Screening crystals of space group P3m1 that contain sulfur for a given minimum direct gap

Which of the 8 crystals of space group P3m1 that contain sulfur has a minimum direct gap within 0.050 eV of 3.345 eV? I calculated the candidates in turn with PBE0@PBE, using GPAW 26.7.0. The crystal structures had been relaxed with PBE before these calculations. The candidates and their known mean atomic masses are as follows.

| candidate | mean atomic mass (u) |
|---|---|
| Zn5CdS6 | 52.6 |
| ZnCd2S3 | 64.4 |
| MgCdS2 | 50.2 |
| Pb8Te3Se4S | 149.3 |
| Zn4SeS3 | 54.6 |
| MgZn3Se2S2 | 55.3 |
| ZnCd2SeS2 | 72.2 |
| Mg3HgSeS3 | 56.1 |

The choice of the next candidate is guided by earlier results for crystals of space group P3m1 that contain sulfur, in which a higher mean atomic mass mostly coincided with a smaller minimum direct gap.

The calculation for MgCdS2, the first candidate, gives 3.561 eV.

Since the result is above the target, I chose a crystal with a higher mean atomic mass, namely ZnCd2S3 (64.4 u), which gave 2.845 eV.

A linear estimate from the last two results points to a mean atomic mass near 54.5 u. The closest remaining candidate is Zn4SeS3, at 54.6 u, which gives 3.213 eV.

Draw a straight line through the last two points. It reaches the target at a mean atomic mass of roughly 51.1 u. Zn5CdS6, at 52.6 u, is the closest match left. It gives 3.338 eV.

With this result, the crystal sought has been found, after four runs.